Among 11 crystals of space group P2/m that contain tellurium, you look for a formation energy of -0.488 eV/atom, with a tolerance of 0.020 eV/atom. The calculations run one by one in Quantum ESPRESSO 7.5 with rev-vdW-DF2.

Here is the known mean atomic mass of each candidate.

```
candidate   mean atomic mass (u)
TaPtTe2S2                    116
MoSnTe4                      121
PtSnTe4                      137
ZrPdTe4                      118
ZrHfTe2Se2                   114
TaPtTe4                      148
PtWTe2Se2                    132
Zr2TiMoTe8                   112
TaPtTe2Se2                   132
GeSnSb4Te8                   121
ZrSnTe4                      120
```

Past results for crystals of space group P2/m that contain tellurium guide the search. In these crystals a higher mean atomic mass mostly means a higher formation energy.

You start with Zr2TiMoTe8, which gives -0.625 eV/atom. The value is too low. Next is ZrPdTe4, whose mean atomic mass of 118 u is higher, and the result is -0.484 eV/atom. That matches the target of -0.488 eV/atom, and the search ends after two runs.